We want to find the share of Mg replaced by Ca at which Mg4CdO5 (Immm) has a formation energy of -2.687 eV/atom, allowing a tolerance of 0.010 eV/atom. The calculations use PBEsol in VASP 6.6.1. The available settings for this search are 0, 25, 50, 75 and 100 %, so the answer has to be taken from these alone.

The first run, at 50 %, gives -2.512 eV/atom. The first value is too high. A run at 0 % is needed to establish the direction, and it gives -2.416 eV/atom. That moved away from the target. We therefore go to the other side, to 75 %, and obtain -2.576 eV/atom. The last step went the right way but not far enough, so the next run is at 100 %, further on. It gives -2.683 eV/atom. Since this matches the target of -2.687 eV/atom within the tolerance, no further runs are needed.